Which of 8 crystals of space group P6_3/mmc has a width of the top valence band of 1.9 eV, within 0.1 eV? I calculate the width of the top valence band with PBE+D3(BJ) in the unnamed plane-wave code, one candidate at a time.

The table gives the shortest interatomic distance of each candidate, taken from earlier calculations.

| candidate | shortest distance (Å) |
|---|---|
| GaS | 2.34 |
| GaSe | 2.44 |
| MoS2 | 2.40 |
| InSe | 2.66 |
| WS2 | 2.41 |
| MoTe2 | 2.72 |
| BN | 1.45 |
| WSe2 | 2.53 |

Among crystals of space group P6_3/mmc, those with a larger shortest interatomic distance have mostly shown a smaller width of the top valence band in earlier results. I relied on this when selecting candidates.

Starting with BN, I obtain a width of the top valence band of 3.2 eV. That is too high, so I take a crystal with a larger shortest interatomic distance next: GaS, with 2.34 Å. It gives 2.0 eV. This is the crystal I was looking for.